The target is a change in volume per atom of -5.235 % for SiGe2C (Pmm2), within 0.300 %. I varied the pressure and calculated each setting with PBEsol in GPAW 26.7.0. The runs are limited to 3, 6, 9 and 12 GPa.

Starting at 12 GPa, I got -9.037 %.

Since the first run already used a setting at the end of the range, there was nowhere to go but back. Its value had been too low. I moved to 6 GPa. That run gives -5.060 %.

That is within the tolerance, so the search stops here.